We look among 12 crystals of space group P6_3/mmc for one whose density is 3.147 g/cm³, to within 0.200 g/cm³. Each candidate is calculated separately with PET-OMat-S in UPET. Known beforehand, the mean atomic mass of the candidates:

| candidate | mean atomic mass (u) |
|---|---|
| ZrPbTe3 | 136.2 |
| Na3P | 25.0 |
| GaInO3 | 46.5 |
| Ru2Si | 76.7 |
| RbFeCl3 | 49.5 |
| MgTi2 | 40.0 |
| Sc2GaFe3 | 54.5 |
| Li3Sb | 35.6 |
| Fe3GeC2 | 44.0 |
| LaN | 76.5 |
| TiNi3 | 56.0 |
| Ni3Ge | 62.2 |

In earlier results for crystals of space group P6_3/mmc, mean atomic mass and density mostly rise together: a higher mean atomic mass, a higher density. That tells us where to look.

Ru2Si first. Its density is 9.506 g/cm³. Too high. So next a crystal with a lower mean atomic mass: Na3P, whose mean atomic mass is 25.0 u. It gives 1.755 g/cm³. A linear estimate puts the required mean atomic mass at about 34.3 u. Among the remaining crystals Li3Sb, at 35.6 u, is nearest. Its result is 2.987 g/cm³. This crystal meets the condition, and the search ends here.